This section describes a search for the biaxial strain in the (001) plane at which the calculated density of ZnCdSnO4 (Pmma) equals 6.333 g/cm³ within 0.008 g/cm³. All runs used SevenNet-0 as implemented in SevenNet 0.13.0. Runs are available at -1.6, -0.8, 0, +0.8 and +1.6 % and at no other settings.

A calculation at 0 % gives a value of 6.377 g/cm³. Given that stretching a crystal usually lowers its density, and that the value found so far is too high, the search continues at +0.8 %. The result there is 6.338 g/cm³. This meets the target within the tolerance, and the search is therefore complete.